Using GPAW at the PBEsol level, we search for the thickness of a film with (10-10) faces at which GaAs (wurtzite) attains an ionisation energy of 4.89 eV, to within 0.02 eV. The search is restricted to the discrete settings 3.5, 6.9, 10.4 and 13.9 Å.

The search begins at 3.5 Å, where the value is 5.32 eV.

With the extreme setting yielding an excessive value in the first run, the remaining candidates all lie on a single side. The subsequent calculation at 10.4 Å returns 4.94 eV.

The direction of the last step was correct but its size too small. Continuing to 13.9 Å gives 4.90 eV.

The target is reproduced within the tolerance, and the search terminates at this point.